Screening crystals that contain cobalt for a target density

Calculations with PBEsol in GPAW, done for one candidate at a time, are used to find which of 11 crystals that contain cobalt has a density of 9.66 g/cm³, within 0.30 g/cm³. Known values of mean atomic mass for all candidates:

```
candidate     structure  mean atomic mass (u)
LiCoAs           P4/nmm                 46.93
CoMoSi4            R-3m                 44.54
Co3Ni3PtW         P-4m2                 91.47
FeCoB2           P2_1/m                 34.10
Co2NiSn         Heusler                 73.82
V2FeCoNi6Pd6      I-42m                 75.46
GaFeCo2            Cmmm                 60.86
MnFeCoNi           Pmmm                 57.10
Co2Pd         CdI2 type                 74.76
Co3Au3Sn2          Amm2                125.64
In2Co              C2/c                 96.19
```

Among crystals that contain cobalt, a higher mean atomic mass has mostly gone with a higher density in earlier results, and the search uses this as a guide. For LiCoAs, the first candidate, the result is 5.60 g/cm³. The next candidate, Co3Ni3PtW, has a higher mean atomic mass (91.47 u), as the last result was too low. It gives 13.17 g/cm³. Linear estimate from the last two results: a mean atomic mass of about 70.82 u. Nearest among those left is Co2NiSn with 73.82 u. Its result is 9.80 g/cm³. This is the crystal that was looked for, and the search ends here.